Finding a target minimum direct gap among films with (101) faces

Question: which of 11 films with (101) faces has a minimum direct gap of 1.9 eV, within 0.2 eV? The minimum direct gap is calculated with r2SCAN in VASP 6.6.1, one candidate at a time. Earlier calculations give the mean nearest-neighbour distance of each candidate:

| candidate | crystal structure | film | mean nearest-neighbour distance (Å) |
|---|---|---|---|
| PtS(101) | P4_2/mmc | 12.1 Å | 2.2835 |
| BaRu2As2(101) | I4/mmm | 3.9 Å | 2.5891 |
| Na4SeS(101) | P4/mmm | 3.8 Å | 2.8137 |
| Bi2TeO2(101) | I4/mmm | 11.4 Å | 2.3948 |
| SnO2(101) | rutile | 5.3 Å | 2.0021 |
| NaReO4(101) | I4_1/a | 9.8 Å | 1.8488 |
| ZrGeO4(101) | I4_1/a | 8.8 Å | 1.8193 |
| Hf2N2O(101) | I4/mmm | 3.7 Å | 1.9770 |
| CaWO4(101) | I4_1/a | 14.2 Å | 1.8917 |
| MgF2(101) | rutile | 5.2 Å | 1.9169 |
| NaMgSb(101) | P4/nmm | 11.8 Å | 2.9369 |

In films with (101) faces, the minimum direct gap is mostly smaller where the mean nearest-neighbour distance is larger. Earlier results show this, and we use it to choose.

For PtS(101), the first candidate, the calculation gives 0.8 eV. The result is below the target. So the next pick is SnO2(101), with a smaller mean nearest-neighbour distance of 2.0021 Å. It gives 1.4 eV. Since the result is too low, the next candidate has a smaller mean nearest-neighbour distance. This is CaWO4(101), with 1.8917 Å. Its result: 4.6 eV. From the last two results, a straight line gives a mean nearest-neighbour distance of about 1.9849 Å. The candidate Hf2N2O(101), at 1.9770 Å, is nearest. It gives 3.8 eV. Summary of the search. Expected range of the mean nearest-neighbour distance: 1.9770 Å to 2.0021 Å. Untried candidates in that range: none. Closest result: SnO2(101), with 1.4 eV. The search ends without finding the wanted crystal.